Aim: find the pressure at which GaB3Sb2As2 (P3m1) has a volume per atom of 16.651 Å³, within 0.090 Å³, using PET-OMAD-S in UPET. The only available settings are 0, 4, 8 and 12 GPa.

A first run at 0 GPa yields 17.859 Å³. Because pressure lowers the volume per atom, a value that is too high points to 8 GPa as the next setting. It gives 16.608 Å³.

This is within tolerance of the target, so the search ends. By interpolation between runs, the value 16.651 Å³ falls at about 7.73 GPa.